We searched among 11 crystals that contain sulfur for one with a mean nearest-neighbour distance of 2.553 Å, within 0.008 Å, calculating the mean nearest-neighbour distance of one candidate at a time with PBE+D3(BJ) in the unnamed code.

The mean atomic mass of each candidate was already known and was listed in the table below.

| candidate | mean atomic mass (u) |
|---|---|
| SiSeS (Ima2) | 46.37 |
| TaPtS4 (P2/m) | 84.05 |
| VGaSe2S2 (P-6m2) | 57.12 |
| ZrHfS4 (P-3m1) | 66.33 |
| Mo2TeSe2S (P3m1) | 84.92 |
| NbS2 (P6_3/mmc) | 52.34 |
| ReMo4S10 (Cm) | 59.37 |
| GaS (P6_3/mmc) | 50.89 |
| Hf3TiSe4S4 (P3m1) | 85.62 |
| ZnIn2S4 (P6_3mc) | 60.47 |
| TaS2 (CdI2 type) | 81.69 |

Earlier data on crystals that contain sulfur showed a higher mean atomic mass mostly paired with a larger mean nearest-neighbour distance. The next candidate was chosen with this in mind.

We began with ZnIn2S4 and obtained 2.445 Å. The value lay below the target, so the search moved to a higher mean atomic mass. For TaS2, with 81.69 u, the calculation gave 2.466 Å. Since the value was below the target, the search moved to a higher mean atomic mass with Hf3TiSe4S4, at 85.62 u, which gave 2.553 Å. With the value inside the tolerance around the target of 2.553 Å, this crystal was the answer, found after three runs.